### Pressure required for a target density in PbZrO3 (cubic perovskite)

The question addressed is at which pressure the density of PbZrO3 (cubic perovskite) comes to 8.30 g/cm³, within 0.03 g/cm³. It is answered with PBEsol calculations in CP2K. Runs are possible only at the following settings: 0, 4, 8 and 12 GPa.

A first run is made at 12 GPa and gives 8.44 g/cm³. The value obtained so far is too high. Since pressure raises the density, 8 GPa was run next, and 8.28 g/cm³ was obtained.

With this, 8.30 g/cm³ is reached within the tolerance, and no further setting is tried. An interpolation between the runs gives about 8.50 GPa for exactly 8.30 g/cm³.